This search goes through 11 crystals that contain iron looking for a transverse speed of sound of 2.6 km/s, within 0.1 km/s. We run EAM in LAMMPS on one candidate at a time. Earlier calculations already give the mean nearest-neighbour distance of each candidate, listed below.

| candidate | structure | mean nearest-neighbour distance (Å) |
|---|---|---|
| Fe3Ni4Pd2Pt3 | Pmm2 | 2.5366 |
| FeCo | CsCl type | 2.4537 |
| Fe2Ni2PdPt3 | Cmmm | 2.5976 |
| Fe7Pd6Pt | P4/mmm | 2.6408 |
| Fe3Co3Ni4Pd2 | Cm | 2.5300 |
| FeCo7 | Pmm2 | 2.5025 |
| Fe2NiPd | Pmm2 | 2.5594 |
| Fe4CoPd5 | P4/mmm | 2.6466 |
| Fe4Ni | Fmmm | 2.4372 |
| Fe2Co3Cu2Pt7 | P4mm | 2.6085 |
| FeCu | R-3m | 2.5534 |

Earlier results for crystals that contain iron show that those with a larger mean nearest-neighbour distance mostly have a lower transverse speed of sound. We use this to guide the choice. Our first calculation, for Fe7Pd6Pt, gives 2.3 km/s. Too low. Going to a smaller mean nearest-neighbour distance, we tried Fe2NiPd (2.5594 Å) and got 2.1 km/s. With Fe2NiPd, the value went the wrong way. So the mean nearest-neighbour distance is only part of the picture, and we continue. Since we fell short, the next candidate is FeCo, whose mean nearest-neighbour distance is smaller at 2.4537 Å. It comes out at 2.9 km/s. From the last two points, a straight line suggests a mean nearest-neighbour distance of about 2.4933 Å. We picked FeCo7, the closest remaining candidate at 2.5025 Å, and got 2.6 km/s. With that, we have found the crystal we wanted, and no further candidates need checking.